Using PBEsol in VASP, we calculate the longitudinal speed of sound of 12 crystals that contain zinc one by one until a value of 3.59 km/s, within 0.20 km/s, is found. As a guide, the known values of the mean atomic mass are listed below for each candidate.

```
candidate	structure	mean atomic mass (u)
Zn4S3O	P-43m	46.71
MgZn3Si4O12	C2	26.24
MgZnCdTe3	P3m1	97.48
Zn3CdO4	R3m	46.57
Mg4ZnO5	C2/m	24.26
Zn6TeS5	P31m	56.68
Mg2ZnCdS4	R-3m	44.33
MgZn2Te3	I-4m2	89.64
Mg4ZnO5	I4/mmm	24.26
Hf4Zn3SnO12	Im-3	61.04
Mg3ZnSi2O8	P-3m1	23.03
MgZn3Se4	P-4m2	67.04
```

Among crystals that contain zinc, a higher mean atomic mass has mostly gone together with a lower longitudinal speed of sound in earlier results, and the choice of candidates is guided by this.

The first candidate is Mg3ZnSi2O8, with a longitudinal speed of sound of 7.37 km/s.

Because this is too high, the search moves to MgZn3Se4, a crystal with a higher mean atomic mass of 67.04 u. Its result is 4.40 km/s.

The value exceeds the target, so we turn to a higher mean atomic mass and calculate MgZn2Te3 (89.64 u), which yields 3.73 km/s.

For MgZn2Te3 we obtain 3.73 km/s, which meets the target after three runs.